Finding the share of Ge replaced by P that gives SiGe (P-6m2) a wanted lattice parameter a

Using PBEsol in GPAW 26.7.0, we calculate the lattice parameter a of SiGe (P-6m2) at several values of the share of Ge replaced by P until it reaches 3.9043 Å, within 0.0005 Å. Calculations are available only at 0, 4.17, 6.25 and 12.5 %, so the answer has to be chosen from among these settings.

Starting at 0 %, the result is 3.9148 Å. We started at one end of the available settings, and the value there is too high. Only the settings on the opposite side can help, so the next run uses 6.25 % and yields 3.9061 Å.

Since the last step helped without reaching the target, we continue in the same direction to 12.5 %. The result is 3.9046 Å. This meets the target of 3.9043 Å within the tolerance, which ends the search.